## Screening crystals of space group Fm-3m that contain oxygen for a set density

We search 12 crystals of space group Fm-3m that contain oxygen for a density of 4.3 g/cm³, allowing 0.2 g/cm³ either way. One candidate at a time, the density is calculated with PBEsol in Quantum ESPRESSO.

The table below lists the mean atomic mass of each candidate, which is already known.

| candidate | mean atomic mass (u) |
|---|---|
| YTaGe2O6 | 51 |
| Ca2ScRuO6 | 32 |
| Ba2TaAlO6 | 58 |
| Ba2NbAlO6 | 49 |
| TaSnPb2O6 | 81 |
| Ba2YNbO6 | 55 |
| KBa2BrO6 | 49 |
| Ba2ScNbO6 | 51 |
| HfTaPb2O6 | 87 |
| Ba2LaTaO6 | 69 |
| Ca2TiPbO6 | 43 |
| CaFe2GeO6 | 32 |

Earlier results for crystals of space group Fm-3m that contain oxygen show that those with a higher mean atomic mass mostly have a higher density as well. We use this to guide the choice among the candidates.

1. First up is TaSnPb2O6. Its density is 9.9 g/cm³.
2. We are too high, which points to a crystal with a lower mean atomic mass. With 32 u, Ca2ScRuO6 fits, and it gives 4.4 g/cm³.

This is the crystal that meets the target, found after two runs.